Which of 9 films with (110) faces comes to an ionisation energy of 4.83 eV, within 0.07 eV, was determined through successive HSE06@PBE calculations in GPAW, one candidate per run. All calculations start from geometries that had been relaxed with r2SCAN. The table below lists the candidates together with their band gap, taken from earlier calculations.

| candidate | crystal structure | film | band gap (eV) |
|---|---|---|---|
| BeSe(110) | zinc blende | 9.2 Å | 3.1 |
| Cs2IBr(110) | P4/mmm | 9.3 Å | 4.5 |
| Cs2SnCl6(110) | Fm-3m | 14.6 Å | 4.0 |
| MgSnAs2(110) | I-42d | 10.8 Å | 1.4 |
| ZnSe(110) | zinc blende | 6.0 Å | 2.9 |
| MgTe2(110) | Pa-3 | 7.4 Å | 1.6 |
| Pb2TeSe(110) | P4mm | 12.7 Å | 1.2 |
| BaSe(110) | rock salt | 11.6 Å | 2.4 |
| SrS(110) | rock salt | 12.7 Å | 3.1 |

In earlier results for films with (110) faces, the band gap and the ionisation energy mostly rise together, and this relation guided which candidate came next.

For Cs2IBr(110), the first crystal calculated, the ionisation energy is 5.78 eV. As the value is above the target, BeSe(110) is chosen next for its smaller band gap of 3.1 eV, and it gives 6.50 eV. The outcome for BeSe(110) runs counter to the expected trend, so the band gap cannot be the sole guide. As the value is above the target, MgTe2(110) is chosen next for its smaller band gap of 1.6 eV, and it gives 5.20 eV. A linear estimate from the two latest results places the target near a band gap of 1.2 eV. The nearest remaining crystal is Pb2TeSe(110) (1.2 eV), which yields 4.78 eV. This crystal is therefore the one that was sought, and the search ended there.